### Picking one of the crystals of two elements by its volume per atom

This section searches 15 crystals of two elements for one with a volume per atom of 16.4 Å³. A deviation of 0.5 Å³ is allowed. Each candidate is calculated separately with PET-OMat-S in UPET.

Each candidate has a known mean atomic mass. These values are given below.

| candidate | mean atomic mass (u) |
|---|---|
| PtGe2 (Pnnm) | 113.4 |
| CoRu7 (Im-3m) | 95.8 |
| CrNi3 (I4/mmm) | 57.0 |
| Si5Ge3 (Pm) | 44.8 |
| AgPd (P4/mmm) | 107.1 |
| Ni2Ag3 (P-3m1) | 88.2 |
| MnNi (R-3m) | 56.8 |
| MnTe (R-3m) | 91.3 |
| Cu3Pt (R-3m) | 96.4 |
| FeCo8 (I4/mmm) | 58.6 |
| Be3Ni (Cu3Au type) | 21.4 |
| Mn2Ru3 (Immm) | 82.6 |
| MoO2 (P4_2/mnm) | 42.6 |
| InSn (C2/m) | 116.8 |
| PtMo3 (Pm-3n) | 120.7 |

Among crystals of two elements, a higher mean atomic mass mostly goes with a larger volume per atom. This is known from earlier results. It helps us choose the next candidate.

For the first run, I chose CrNi3. Its calculated volume per atom is 11.0 Å³. This result is too low. So the next candidate should have a higher mean atomic mass. I chose Ni2Ag3, with a mean atomic mass of 88.2 u. It gives 16.4 Å³. This crystal meets the target. No further candidates need to be checked.